Pressure as a control parameter for the lattice parameter c of CdPbSe2 (P4mm)

The lattice parameter c of CdPbSe2 (P4mm) was calculated with VASP 6.6.1 at the rev-vdW-DF2 level for several values of the pressure, until a value of 3.6782 Å was reached within 0.0100 Å. No runs are possible at settings other than 0, 1, 2 and 4 GPa.

The first calculation, performed at 0 GPa, yielded 3.9323 Å. The value obtained so far was too high. Since pressure usually shortens the lattice parameters, the search moved to 2 GPa, which gave 3.7811 Å. A linear estimate from the previous two runs suggests 3.4 GPa. Accordingly, 4 GPa was chosen as the nearest available setting, yielding 3.6835 Å. This is within the tolerance, and the search was therefore ended.

The table below gives all of the preceding runs, arranged in the order of their execution.

| pressure (GPa) | c (Å) |
|---|---|
| 0 | 3.9323 |
| 2 | 3.7811 |
| 4 | 3.6835 |